Among 12 crystals of space group P6_3/mmc that contain oxygen, one with a band gap of 1.94 eV ± 0.08 eV is to be found. LDA calculations in CP2K 2026.2 are made for one candidate at a time. The calculations were done on structures that had previously been relaxed with PBE. For each candidate, the mean atomic mass is known beforehand. These values are listed here.

| candidate | mean atomic mass (u) |
|---|---|
| Zn2GaInO5 | 43.9 |
| GaInCu2O5 | 43.5 |
| YMnO3 | 38.4 |
| ScInO3 | 41.6 |
| Mg2GaInO5 | 34.8 |
| GaAgO2 | 52.4 |
| Zn4AlInO7 | 39.6 |
| ScZn4InO7 | 41.0 |
| LaCrO3 | 47.8 |
| AlInO3 | 38.0 |
| Zn4GaInO7 | 42.9 |
| AlAgO2 | 41.7 |

For crystals of space group P6_3/mmc that contain oxygen, earlier results indicate that the band gap is mostly smaller when the mean atomic mass is higher. This trend was applied when selecting candidates. A first calculation for AlAgO2 yields 1.36 eV. The result is below the target. AlInO3, whose mean atomic mass is lower (38.0 u), is calculated next, and 1.99 eV is obtained. This crystal is therefore the one that was sought, and the search ends after two runs.